This part searches for a value of the biaxial strain in the (10-10) plane that brings the volume per atom of Bi2Se (P-3m1) to 32.13 Å³. Results within 0.07 Å³ count as a match. The method is r2SCAN, and the program is GPAW. We were limited to runs at 0, +1, +2 and +3 %.

A first run is made at 0 %. It gives 31.62 Å³. So far the result is too low. Since stretching a crystal usually gives it more volume, the next setting should be +1 %. The run with +1 % gives 31.98 Å³. The last change helped, but the target is still not met. The next setting, +2 %, goes further in the same direction. It gives 32.32 Å³. The settings +1 % and +2 % are neighbours. The target of 32.13 Å³ lies between their results. Neither result is within the tolerance. The closest one is +1 %, with 31.98 Å³. A straight line between the two results reaches the target at about +1.4 %.

The following table gives each run in the order of calculation.

```
strain (%)	volume per atom (Å³)
0	31.62
1	31.98
2	32.32
```